### Searching crystals of space group P2_12_12 for a given density

Among 9 crystals of space group P2_12_12, we look for one with a density within 0.100 g/cm³ of 4.860 g/cm³. Calculations with PBE in VASP are run for one candidate at a time. For all candidates, the mean atomic mass is known in advance:

| candidate | mean atomic mass (u) |
|---|---|
| GeSnO4 | 43 |
| ZrSiO4 | 31 |
| ZrHfO4 | 56 |
| SiGeO4 | 27 |
| WMoC | 97 |
| LuSbO4 | 60 |
| FeRuSb4 | 107 |
| HfSnO4 | 60 |
| ZrNbO4 | 41 |

The choice is guided by earlier results for crystals of space group P2_12_12, in which a higher mean atomic mass mostly comes with a higher density.

1. For the first candidate, ZrNbO4, the calculation gives 5.518 g/cm³.
2. Since the value is too high, we choose ZrSiO4, whose mean atomic mass is lower, at 31 u. Its result is 4.929 g/cm³.

This crystal meets the target of 4.860 g/cm³ within the tolerance, so it is the one we wanted.